Sought: the share of Ge replaced by Ti at which the refractive index of Ge2N2O (Cmc2_1) reaches 1.96, within 0.02. This is answered by calculations with r2SCAN+D3(BJ) in the unnamed code. Prior to these calculations, all structures had been relaxed with r2SCAN. No settings other than 0, 25, 50, 75 and 100 % are available for runs.

First, 100 % is tried, giving 2.35. An extreme setting was used first and produced a result above the target. Only one side of the range is left to search. 75 % gave 2.25. A straight line through the two latest results meets the target at about 3 %. The setting 0 % is taken as nearest and gives 1.96. The target is met at 0 %, with 1.96, after three runs.

A summary of every run is given below, in the order of execution.

| share replaced (%) | long-wavelength refractive index |
|---|---|
| 100 | 2.35 |
| 75 | 2.25 |
| 0 | 1.96 |